# Finding the biaxial strain in the (001) plane that gives K2Ag2TeSe (P4mm) a target minimum optical phonon frequency

The target here is a minimum optical phonon frequency of 17.1 cm⁻¹ for K2Ag2TeSe (P4mm), accepted within 0.8 cm⁻¹. Runs at different values of the biaxial strain in the (001) plane are calculated with PBEsol in GPAW 26.7.0 until one meets it. Calculations are possible at -1, 0, +1 and +2 %. Settings in between these values are not covered.

A first run is made at 0 %. It gives 22.4 cm⁻¹.

The value so far is too high, but one run gives no direction. A second run at +1 % gives 17.5 cm⁻¹.

The search is complete after two runs, because this value is within the tolerance.